The aim is to find the biaxial strain in the (11-20) plane at which MoN (NiAs type) has a Fermi velocity of 6.74 ×10⁵ m/s, to within 0.02 ×10⁵ m/s. Runs are made with PBEsol in VASP. The calculations are limited to 0, +0.75, +1.5 and +2.25 %, and no other settings are possible.

The first run, at +0.75 %, gives 6.88 ×10⁵ m/s.

The value is above the target. With a single point the direction is not yet known, so we try +1.5 % next and get 6.74 ×10⁵ m/s. That is close enough to the target 6.74 ×10⁵ m/s, and the search ends after two runs.